Goal: find which of 12 films that contain arsenic has an ionisation energy of 5.327 eV, within 0.030 eV. The ionisation energy is calculated for one candidate at a time with r2SCAN+D3(BJ) in GPAW 26.7.0. Geometries come from an earlier relaxation with PBE. From earlier calculations, band gap for each candidate is as follows.

| candidate | crystal structure | film | band gap (eV) |
|---|---|---|---|
| Al3Ga2As3P2(100) | Imm2 | 8.0 Å | 1.54 |
| Ga4SbAsP2(11-20) | – | 8 Å, As at the surface | 1.50 |
| Cd2AsCl(11-20) | P3m1 | 4.5 Å | 2.10 |
| AlGa2As3(010) | Imm2 | 18.3 Å | 1.26 |
| GaInAsP(11-20) | P3m1 | 4.1 Å | 2.16 |
| AlGaSbAs(11-20) | P3m1 | 8.5 Å | 1.44 |
| Al5Ga5As6P4(11-20) | – | 10 Å, P at the surface | 1.15 |
| AlB2AsP2(11-20) | P3m1 | 8.7 Å | 0.75 |
| Al5Ga5Sb4As6(11-20) | – | 10 Å, Sb at the surface | 0.65 |
| GaIn2As3(11-20) | P3m1 | 8.6 Å | 1.17 |
| GaInAs2(11-20) | P3m1 | 4.2 Å | 2.03 |
| LiBeAs(100) | P4/nmm | 9.4 Å | 1.41 |

Guide for the choice: in earlier results for films that contain arsenic, band gap and ionisation energy mostly rise together, a larger band gap with a higher ionisation energy.

First candidate: Ga4SbAsP2(11-20), with an ionisation energy of 5.406 eV.

That is too high, so the next candidate should have a smaller band gap: AlGaSbAs(11-20), with 1.44 eV, which gives 5.325 eV.

Close enough to 5.327 eV, so this crystal is the one looked for.